### Target density of GaCdAsS (R3m): determination of the share of Ga replaced by Al

The share of Ga replaced by Al is sought at which GaCdAsS (R3m) has a density of 4.70 g/cm³ within 0.04 g/cm³. Each run is a PBEsol calculation in the unnamed plane-wave code. Calculations are available only at 0, 25, 50, 75 and 100 %.

At 100 %, the first result is 4.35 g/cm³. Since the first run, at an extreme setting, came out too low, only the settings on one side remain. Setting 75 % follows and gives 4.53 g/cm³. A linear estimate from the last two runs puts the target near 51 %. The closest setting available is 50 %, which gives 4.72 g/cm³. The target 4.70 g/cm³ is met within the tolerance, which ends the search after three runs.

The following table collects each run described, in chronological order.

| share replaced (%) | density (g/cm³) |
|---|---|
| 100 | 4.35 |
| 75 | 4.53 |
| 50 | 4.72 |